Finding a crystal with a target density among crystals that contain gallium

The aim is to find, among 13 crystals that contain gallium, one with a density of 5.7 g/cm³ to within 0.1 g/cm³. Each candidate is calculated in turn with MS2 in GPAW 26.7.0.

The known mean atomic mass of all candidates is listed in the following table.

| candidate | mean atomic mass (u) |
|---|---|
| Al2GaP2N (P3m1) | 33 |
| AlGa3P4 (P-43m) | 45 |
| Be2GaN2Cl (P-6m2) | 25 |
| GaInSb2 (R3m) | 107 |
| Ga6SbAs5 (P3m1) | 76 |
| Al2GaAs2P (Imm2) | 51 |
| ScAl2GaN4 (P4mm) | 28 |
| CsGa7 (R-3m) | 78 |
| MnGa4 (Im-3m) | 67 |
| GaAlSb2 (P-4m2) | 85 |
| GaInP2 (R3m) | 62 |
| GaInN2 (P-4m2) | 53 |
| GaInP2 (P-4m2) | 62 |

Earlier results for crystals that contain gallium show that those with a higher mean atomic mass mostly have a higher density. This guides the choice of candidates.

1. We begin with Al2GaP2N, which gives 3.2 g/cm³.
2. This is too low, so the next candidate has a higher mean atomic mass: GaAlSb2, with 85 u. It gives 4.9 g/cm³.
3. The result falls short of the target. We move to a higher mean atomic mass and take GaInSb2 (107 u), which yields 5.7 g/cm³.

This is within the tolerance, so this crystal is the one sought.